## Pressure needed for a given mean nearest-neighbour distance in LuH2 (fluorite)

At what pressure does the mean nearest-neighbour distance of LuH2 (fluorite) come to 2.165 Å, within a tolerance of 0.003 Å? Calculations with PBE in CP2K are used to find out. Calculations for this entry are available only at 0, 2, 4 and 8 GPa.

At 8 GPa, the starting point, the calculation yields 2.118 Å.

So far the result is too low. It is known that pressure usually brings the atoms closer together, so 2 GPa is the natural next step, and it gives 2.156 Å.

By a linear estimate from the last two runs, the target should lie near 0.6 GPa. Using the closest available setting, 0 GPa, gives 2.171 Å.

This search does not end in a match. The results for the neighbouring settings 0 GPa and 2 GPa lie on either side of the target of 2.165 Å, each outside the tolerance. The nearer is 0 GPa at 2.171 Å. By linear interpolation, the target corresponds to about 0.8 GPa.

The table that follows lists each of these runs in turn, in the order they were made.

```
pressure (GPa)  mean nearest-neighbour distance (Å)
8                                             2.118
2                                             2.156
0                                             2.171
```